We searched among 12 crystals that contain nickel for one with a mean nearest-neighbour distance of 2.643 Å, within 0.030 Å, calculating the mean nearest-neighbour distance with PET-OMat-S in UPET for one candidate at a time. For all candidates, the mean atomic mass is available in advance and is summarized below.

<table>
<tr><th>candidate</th><th>structure</th><th>mean atomic mass (u)</th></tr>
<tr><td>NiPtGe</td><td>Pmn2_1</td><td>109</td></tr>
<tr><td>La2CdNiSb4</td><td>P-4m2</td><td>117</td></tr>
<tr><td>NiAgAu4Sn6</td><td>P3m1</td><td>139</td></tr>
<tr><td>Fe3Co2Ni</td><td>P4/mmm</td><td>57</td></tr>
<tr><td>Fe2NiOsB4</td><td>Pm</td><td>50</td></tr>
<tr><td>MnCoNi4Pt2Mo8</td><td>I4/mmm</td><td>94</td></tr>
<tr><td>Al2CoNiO6</td><td>R3</td><td>27</td></tr>
<tr><td>Al3NiCuIr</td><td>Cmcm</td><td>66</td></tr>
<tr><td>NbNi3</td><td>Pmmn</td><td>67</td></tr>
<tr><td>Mn3Ni3Sn2</td><td>P4mm</td><td>72</td></tr>
<tr><td>CoNiPt</td><td>Imm2</td><td>104</td></tr>
<tr><td>Ni3Ru7</td><td>Amm2</td><td>88</td></tr>
</table>

For crystals that contain nickel, a higher mean atomic mass has mostly been found alongside a larger mean nearest-neighbour distance in earlier results, which informed the order in which candidates were examined.

We began with Fe3Co2Ni, for which the calculation yields 2.457 Å. This is below the target, so we turned to a crystal with a higher mean atomic mass, namely Mn3Ni3Sn2 (72 u), which gives 2.644 Å. With agreement within the tolerance, this crystal is the one sought, found after two runs.